To find the strain along [001] under uniaxial stress at which the volume per atom of Sr2InCu3O7 (Pmmm) is 12.348 Å³, within 0.010 Å³, I ran a series of calculations with PET-MAD-S 1.6 in UPET 0.3.1. I should add that I can only run the calculations at -1, 0, +1 and +2 % and at nothing in between.

The first setting was 0 %, with a result of 12.179 Å³. The value so far was too low, and since stretching a crystal usually gives it more volume, the next setting had to lie on the side that corrects this. I chose +2 %, which gave 12.342 Å³. Since this lies within the tolerance, the search was complete after two runs.